# Finding the biaxial strain in the (001) plane that gives HfTaNb2C4 (C2/m) a chosen mean nearest-neighbour distance

Which biaxial strain in the (001) plane gives HfTaNb2C4 (C2/m) a mean nearest-neighbour distance of 2.1975 Å, within 0.0020 Å? This is found by calculation, with PBEsol in GPAW 26.7.0. The choice is restricted to -3, -2, -1 and 0 %.

The search begins at −3 %, which gives 2.1801 Å.

−2 % is tried next because the value so far is too low and stretching a crystal usually moves its atoms apart. The result is 2.1967 Å. This is close enough, and the search ends.